We want to know at which pressure the volume per atom of WO3 (P6/mmm) comes to 14.211 Å³, allowing a deviation of 0.080 Å³. Calculations with SevenNet-0 in SevenNet 0.13.0 give the answer. You may choose only among 0, 5, 10, 15 and 20 GPa, since no other settings can be run.

As a starting point, we take 0 GPa. The result is 15.699 Å³. We know that pressure lowers the volume per atom. With the current value too high, this points to 5 GPa as the next setting, which gives 15.246 Å³. From the last two runs, a linear estimate gives about 16.4 GPa. The run at 15 GPa, the nearest setting available, yields 14.495 Å³. If we draw a straight line through the last two results, it meets the target at roughly 18.8 GPa. We use the closest setting, 20 GPa, and obtain 14.177 Å³. That is close enough to 14.211 Å³, and no further runs are needed.

Here is an overview of all the runs, given in the same order as they were made.

| pressure (GPa) | volume per atom (Å³) |
|---|---|
| 0 | 15.699 |
| 5 | 15.246 |
| 15 | 14.495 |
| 20 | 14.177 |